r2SCAN calculations in VASP are used to find the biaxial strain in the (001) plane that gives BaSrZr2O6 (P4/mmm) a band gap of 3.50 eV. A result within 0.01 eV counts as a match. No setting other than 0, +1.2, +2.4 and +3.6 % is open for a run.

The search starts at 0 %. The result there is 3.79 eV.

The search began at the end of the range. That first value was too high. So the remaining settings all lie on one side. Next comes +1.2 %, which gives 3.69 eV.

A straight line through the last two runs reaches the target at about +3.5 %. The nearest available setting is +3.6 %. It gives 3.50 eV.

The search ends here, after three runs. The result is within the tolerance.